### Finding the biaxial strain in the (001) plane that gives GeO2 (rutile) the wanted density

To find out at which biaxial strain in the (001) plane the density of GeO2 (rutile) equals 6.18 g/cm³ within 0.01 g/cm³, a series of PBEsol runs was made in ABINIT 10.8.3. The available runs cover -1.5, -0.75, 0, +0.75 and +1.5 %, and nothing in between or beyond.

The first run, at +0.75 %, gives 6.05 g/cm³.
So far the result is too low. We know that stretching a crystal usually lowers its density, so the search moves to -0.75 %. That run gives 6.18 g/cm³.
That result is within the tolerance, which ends the search.